Among 11 crystals that contain arsenic, one with a minimum direct gap of 0.30 eV ± 0.05 eV is sought. Each candidate is calculated in turn, using PBEsol in the unnamed plane-wave code. Known mean atomic mass for all candidates:

<table>
<tr><th>candidate</th><th>structure</th><th>mean atomic mass (u)</th></tr>
<tr><td>Al4AsP3</td><td>Amm2</td><td>34.47</td></tr>
<tr><td>Al5As4P</td><td>Cm</td><td>46.56</td></tr>
<tr><td>MgAs2O6</td><td>C2/m</td><td>30.02</td></tr>
<tr><td>Cd2Ge2AsP3</td><td>C2</td><td>67.24</td></tr>
<tr><td>Mg4As2Se</td><td>P-6m2</td><td>46.58</td></tr>
<tr><td>Al3GaIn2As6</td><td>P3m1</td><td>69.15</td></tr>
<tr><td>Al3InAsP3</td><td>Pmm2</td><td>45.45</td></tr>
<tr><td>Al5In3As8</td><td>Cm</td><td>67.42</td></tr>
<tr><td>Al2In3As2P3</td><td>R3m</td><td>64.12</td></tr>
<tr><td>LaAl2AsO6</td><td>R32</td><td>36.38</td></tr>
<tr><td>Ga2In2AsP3</td><td>Cm</td><td>67.12</td></tr>
</table>

Earlier results for crystals that contain arsenic show that those with a higher mean atomic mass mostly have a smaller minimum direct gap. This guides the choice of candidates.

First candidate: Mg4As2Se. Its minimum direct gap is 0.64 eV.

A candidate with a higher mean atomic mass should bring the value down. The next one is Al2In3As2P3, whose mean atomic mass is 64.12 u, and it gives 0.66 eV.

The result for Al2In3As2P3 moved away from the target, against the rule of thumb. Mean atomic mass is not all that counts. The search continues. A candidate with a higher mean atomic mass should bring the value down. The next one is Al3GaIn2As6, whose mean atomic mass is 69.15 u, and it gives 0.27 eV.

Al3GaIn2As6 meets the target of 0.30 eV with 0.27 eV, after three runs.